For HgZnTe2 (R3m), the biaxial strain in the (11-20) plane is varied until the density reaches 6.69 g/cm³ within 0.01 g/cm³. Each run is a PET-OMat-S+D3(BJ) calculation in UPET. The data set covers -1, 0, +1 and +2 % and no intermediate settings.

A first calculation at 0 % yields 6.85 g/cm³. The value so far is too high. Since stretching a crystal usually lowers its density, the next run uses +1 %, which gives 6.77 g/cm³.

A linear estimate from the previous two runs gives about +2.0 %. Next comes +2 %, the nearest available setting, with 6.69 g/cm³. With the target of 6.69 g/cm³ met within the tolerance, the search ends.